Question: which of 15 crystals of space group R3m has a minimum direct gap of 0.517 eV, within 0.100 eV? The minimum direct gap is calculated for one candidate at a time, with PBE in FLEUR. All calculations start from structures relaxed with LDA.

For each candidate the table gives the mean atomic mass, which is known beforehand.

| candidate | mean atomic mass (u) |
|---|---|
| MgHgS2 | 72.3 |
| ZrSnPb2O6 | 72.0 |
| Cd2SeS | 84.0 |
| Al2BiSb | 96.2 |
| GaAlN2 | 31.2 |
| ScNbCo2Bi2 | 112.3 |
| GeSe | 75.8 |
| ZnCdSe2 | 83.9 |
| GeTe | 100.1 |
| Mg2SeS | 39.9 |
| BaTiO3 | 46.6 |
| GaIn3SbP3 | 78.6 |
| Zn2SeS | 60.4 |
| NaAlSeS | 40.3 |
| Ga4InN5 | 46.4 |

Guide for the choice: in earlier results for crystals of space group R3m, a higher mean atomic mass mostly comes with a smaller minimum direct gap. The first calculation, for BaTiO3, gives 2.438 eV. To bring the value down, Al2BiSb is chosen (mean atomic mass 96.2 u, higher). Result: 0.546 eV. This crystal fits the target, and the search ends after two runs.